For NbSn2 (Fddd), the strain along [010] under uniaxial stress is varied until the volume per atom reaches 22.471 Å³, within 0.010 Å³. Each value comes from PET-MAD-S 1.6 in UPET 0.3.1. Runs are only possible at the settings -0.5, 0, +0.5 and +1 %.

At 0 %, the calculation gives 22.442 Å³. The current result is too low, and stretching a crystal usually gives it more volume. The search therefore moves to +1 % and obtains 22.544 Å³. From a linear estimate the target lies at about +0.28 %. Running at the nearest setting, +0.5 %, yields 22.498 Å³. No setting reaches the target. 0 % and +0.5 % are neighbouring settings whose results bracket 22.471 Å³, but neither lies within the tolerance. The closer one is +0.5 %, with 22.498 Å³. A straight line between the two results reaches the target at about +0.26 %.